Candidates for a given band gap from crystals that contain gallium

We look for a crystal among 11 crystals that contain gallium whose band gap is 2.299 eV, to within 0.080 eV. Each candidate is calculated in turn, using HSE06@PBE in GPAW. The crystal structures were relaxed beforehand with PBE. Each candidate's mean atomic mass is already known. The table below shows these values.

```
candidate     structure  mean atomic mass (u)
Al4Ga4As3P5          Cm                  47.9
AlGa7As5P3           Cm                  61.4
AlGa3Sb2P2         Fmm2                  67.7
AlGa3P4            Pmm2                  45.0
Al2Ga3InP6           Cm                  47.0
AlGaTeO6        P-42_1m                  35.6
Ga4In4As3P5          P1                  69.9
Ga3InO6              Pc                  42.0
Zn2Ga2CdGeO8         Cm                  41.7
AlGa3As3P          Amm2                  61.5
YGaP2             P-4m2                  55.1
```

The choice of candidates follows a trend seen in earlier results for crystals that contain gallium. In these, a higher mean atomic mass usually comes with a smaller band gap. We start with AlGaTeO6. The calculation gives 3.002 eV. The result exceeds the target. So we choose AlGa3P4, whose mean atomic mass is higher at 45.0 u. Its result is 2.326 eV. This is the crystal that was looked for. No further candidates need to be checked.